# Finding the strain along a shortest lattice vector under uniaxial stress that gives MoS2 (single layer) a chosen minimum direct gap

The task is to find the strain along a shortest lattice vector under uniaxial stress at which MoS2 (single layer) has a minimum direct gap of 1.682 eV, within 0.010 eV, using PBE in FLEUR. The choice is limited to -1.5, 0, +1.5 and +3 %, since runs are possible only there.

At +3 %, the first run gives 1.551 eV.

Too low at the end of the range: the first run leaves only one side to search. Running 0 % next gives 1.682 eV.

The search therefore ends, since the result is within the tolerance.